Finding the biaxial strain in the (001) plane that gives CrWN2 (Pmm2) a target density

Using MACE-MPA-0 in MACE, the biaxial strain in the (001) plane was adjusted from run to run to bring the density of CrWN2 (Pmm2) to 12.23 g/cm³, within 0.03 g/cm³. The available settings are limited to -1.6, -0.8, 0, +0.8 and +1.6 %.

Starting at 0 %, the value obtained is 12.08 g/cm³.

The current value is too low, and stretching a crystal usually lowers its density. The search therefore continued with −1.6 %, which produced 12.34 g/cm³.

On a straight-line estimate the target falls at about −0.92 %, so the next run is at the nearest setting, −0.8 %. It gives 12.21 g/cm³.

That lies close enough to 12.23 g/cm³, and the search stops after three runs.